### Screening crystals of space group R-3m by band gap

Task: find, among 9 crystals of space group R-3m, a crystal whose band gap is 1.38 eV (tolerance 0.09 eV). Method: WC, program: FLEUR MaX-R8.1, one candidate per run. The geometries come from an earlier relaxation with PBEsol. The table below gives the known mean atomic mass of each candidate.

```
candidate   mean atomic mass (u)
FeNi3                      57.98
CaPb3Se2S2                110.47
CuScO2                     35.12
K2Sn2O3                    51.94
FePt3                     160.27
Ni5Cu3                     60.51
Zr5C2N3                    52.22
ZnSiN2                     30.37
FePd3                      93.78
```

The choice is guided by earlier results for crystals of space group R-3m: in these, a higher mean atomic mass mostly comes with a smaller band gap. The search begins with Zr5C2N3, which gives 0.00 eV. To raise the result, ZnSiN2 is taken next, with a lower mean atomic mass of 30.37 u. It gives 2.24 eV. From the last two results, a straight line places the target near a mean atomic mass of 38.76 u. Nearest among those left: CuScO2 (35.12 u). Result: 2.19 eV. Since the value exceeds the target, we move to a higher mean atomic mass and take K2Sn2O3, whose mean atomic mass is 51.94 u. The result is 1.00 eV. The search ends without a match. From the results so far and the rule that guided the search, the wanted crystal should have a mean atomic mass between 35.12 u and 51.94 u, but none of the untried candidates falls in that interval. The closest result was that of K2Sn2O3, at 1.00 eV.